## Finding the biaxial strain in the (0001) plane that gives Ti3WC4 (R-3m) a desired volume per atom

For Ti3WC4 (R-3m), the biaxial strain in the (0001) plane is sought at which its volume per atom comes to 9.57 Å³, within 0.02 Å³, by means of GFN1-xTB calculations performed with tblite. Calculations are available only at -2, -1, 0, +1 and +2 %, so the answer can be given only in terms of these settings.

A first calculation at −2 % gives a value of 9.35 Å³. The present value is too low. Given that stretching a crystal usually gives it more volume, the appropriate step is towards −1 %, and the run at that setting returned 9.45 Å³. A linear estimate based on the last two runs puts the target near +0.2 %. Since the closest setting available is 0 %, the run is made there, with a result of 9.56 Å³. The search concludes at 0 % with a value of 9.56 Å³, meeting the target of 9.57 Å³ after three runs.

The table below summarises these runs, each listed in its place in the sequence of the work.

| strain (%) | volume per atom (Å³) |
|---|---|
| −2 | 9.35 |
| −1 | 9.45 |
| 0 | 9.56 |